Which of 11 indium-doped crystals has a maximum gap near the Fermi level of 2.466 eV, within 0.100 eV? The maximum gap near the Fermi level is calculated for one candidate at a time with PBEsol in the unnamed plane-wave code. Earlier calculations give the distance to the site's neighbours of each candidate:

| candidate | crystal structure | defect | mean distance to neighbours (Å) |
|---|---|---|---|
| MgZnSi2O6 | R3 | In-doped, cell of 40 atoms | 2.091 |
| SiGeO4 | C222_1 | In-doped, cell of 24 atoms | 2.027 |
| AlAgHg2S4 | I-42m | In-doped, cell of 32 atoms | 2.517 |
| Ge2SeS | – | In-doped, sheet, cell of 32 atoms | 2.762 |
| ZrSiO4 | I4_1/a | In-doped, cell of 60 atoms | 2.011 |
| La2Ti2O7 | Cmc2_1 | In-doped, cell of 44 atoms | 2.109 |
| Ge2N2O | Cmc2_1 | In-doped, cell of 40 atoms | 2.065 |
| Cs2TeCl6 | Fm-3m | In-doped, cell of 36 atoms | 2.528 |
| Cd2HgS3 | Imm2 | In-doped, −0.75% biaxial strain in the (001) plane, cell of 30 atoms | 2.501 |
| ZnSnF6 | R-3 | In-doped, cell of 32 atoms | 2.072 |
| Zn2Cd2SeS3 | R3m | In-doped, cell of 32 atoms | 2.537 |

Earlier results for indium-doped crystals show that those with a larger distance to the site's neighbours mostly have a smaller maximum gap near the Fermi level. This guides the choice.

In-doped ZnSnF6 is calculated first and gives 3.736 eV.

The last result is above the target, so In-doped La2Ti2O7 follows, whose distance to the site's neighbours of 2.109 Å is larger. It yields 2.482 eV.

This crystal is the match, and the search concludes.